Locating the biaxial strain in the (001) plane at which GeSnC2 (Cm) attains a prescribed density

We ask what biaxial strain in the (001) plane brings the density of GeSnC2 (Cm) to 6.49 g/cm³, allowing a deviation of 0.01 g/cm³. The answer is sought through calculations with r2SCAN in VASP 6.6.1. Only the settings -0.5, 0, +0.5 and +1 % are open to calculation, which means that the value in question has to be located within this fixed set.

The first run, at 0 %, gives 6.44 g/cm³.

It is known that stretching a crystal usually lowers its density. With the current value too low, this fixes the side on which the search must continue, and the run with -0.5 % returned 6.50 g/cm³.

The value is within the tolerance, so the search stops at this point.

If one interpolates between the runs, the value of exactly 6.49 g/cm³ corresponds to about -0.417 %.